### Matching a required formation energy within crystals of space group Pm

Which of 11 crystals of space group Pm has a formation energy of -0.2930 eV/atom, within 0.0300 eV/atom? The formation energy is calculated with PBEsol+D3 in SIESTA 5.4.2, one candidate at a time.

Each candidate is listed with its known mean atomic mass:

| candidate | mean atomic mass (u) |
|---|---|
| Si4GeSnN8 | 29.70 |
| Mg2ZnCdO4 | 36.30 |
| Cd2HgTe3 | 134.70 |
| Si2Ge3SnN8 | 36.06 |
| SiGe3Sn2N8 | 42.53 |
| ZnCd2Te3 | 112.17 |
| SnH5CIBr2N2 | 37.54 |
| In4As2PN | 81.76 |
| SnH5CI2BrN2 | 41.46 |
| Ge3Sn3N8 | 49.01 |
| ZnCd4HgTe6 | 123.43 |

The choice is guided by earlier results for crystals of space group Pm: a higher mean atomic mass usually comes with a higher formation energy.

The first candidate is Si2Ge3SnN8, with a formation energy of -0.5222 eV/atom.

The value lies below the target, so SiGe3Sn2N8 is chosen for its higher mean atomic mass, 42.53 u. It yields -0.2799 eV/atom.

This is within the tolerance, and the search stops at this crystal after two runs.